I search 13 crystals of three elements for a minimum direct gap of 5.0 eV, within 0.1 eV, calculating each candidate in turn with PBE in PySCF 2.15.1. The crystal structures used here had been relaxed beforehand with LDA.

The mean atomic mass of all candidates is known beforehand. It is given in the following table.

| candidate | mean atomic mass (u) |
|---|---|
| AlB2N3 (P6_3mc) | 15.10 |
| GaInP2 (P3m1) | 61.62 |
| AlGa2P3 (P3m1) | 43.23 |
| HfSiO4 (Cmmm) | 45.10 |
| Sc2InN3 (P3m1) | 41.13 |
| HfGeO4 (Cmmm) | 52.52 |
| Cs2GeCl6 (Fm-3m) | 61.24 |
| Al3In2As5 (R3m) | 68.52 |
| GaAlSb2 (P3m1) | 85.06 |
| Sc3InN4 (Pm-3m) | 38.21 |
| Al3AsP2 (P3m1) | 36.30 |
| SrTiO3 (cubic perovskite) | 36.70 |
| HfSnO4 (Cmmm) | 60.20 |

Earlier results for crystals of three elements show that those with a higher mean atomic mass mostly have a smaller value of minimum direct gap. I use this to choose the next candidate.

For HfSnO4, the first candidate, the minimum direct gap comes out as 2.4 eV. That is too low, so I take a crystal with a lower mean atomic mass next: AlB2N3, whose mean atomic mass is 15.10 u. It gives 5.0 eV. That matches the target of 5.0 eV within the tolerance, and I stop after two runs.